The search covers 12 crystals of space group Amm2, with the goal of a density of states near the Fermi level of 1.416 states/eV per atom within 0.020 states/eV per atom. One candidate at a time is calculated with LDA, run in the unnamed plane-wave code.

Previous calculations supply the volume per atom of all candidates, as shown in the table below.

```
candidate    volume per atom (Å³)
Cu3Au3Bi2                    17.8
AlCuTe2                      23.7
ErV2CoH6                      7.4
CaGeSnPb5O2                  23.1
YV2CoH6                       7.6
Ti6BC3                       10.3
YTi2CoH6                      8.2
V6BC3                         8.9
Mo6BC3                       10.7
TiTaAl4                      15.2
YFe2CoH6                      7.0
TiNbAl4                      15.3
```

Among crystals of space group Amm2, a larger volume per atom has mostly gone together with a lower density of states near the Fermi level in earlier results, and the search uses this as a guide.

1. Starting with TiNbAl4, we obtain 0.407 states/eV per atom.
2. To raise the value toward the target, we move to a smaller volume per atom with ErV2CoH6, whose volume per atom is 7.4 Å³. Its result is 1.405 states/eV per atom.

This is the crystal the search was looking for, so no further candidates need to be checked.